## Which of the crystals that contain potassium has the density we want

Here we have 12 crystals that contain potassium, and we want the one whose density is 3.55 g/cm³, give or take 0.09 g/cm³. The density of each candidate gets calculated with PBEsol in VASP, one after the other.

Already known for each candidate is its mean atomic mass, shown below.

| candidate | structure | mean atomic mass (u) |
|---|---|---|
| K2AgWF6 | Fm-3m | 48.39 |
| CsK2Sb | Heusler | 83.22 |
| KLi3F4 | Pm-3m | 16.99 |
| K2MgF4 | I4/mmm | 25.50 |
| K2S3 | Pnma | 34.88 |
| KAs4ClO6 | P6/mmm | 39.19 |
| K2VAgTe4 | Fddd | 93.43 |
| K7NaO4 | P-43m | 30.06 |
| Cs3KBr4 | Pm-3m | 94.68 |
| K5SnAs3 | P2_1/c | 59.89 |
| KY3TeSeS3 | P-6 | 67.62 |
| K2AuP | Cmcm | 76.53 |

Here is what guides the choice: among crystals that contain potassium, a higher mean atomic mass mostly goes with a higher density, going by earlier results.

The first candidate is KLi3F4, and it gives 2.30 g/cm³. The result lies below the target. The next candidate therefore has a higher mean atomic mass, namely K5SnAs3 at 59.89 u, and gives 3.11 g/cm³. Taking a straight line through the last two results, the target lands at a mean atomic mass near 83.19 u, so we try CsK2Sb, at 83.22 u, and get 3.53 g/cm³. So this is the crystal we were looking for.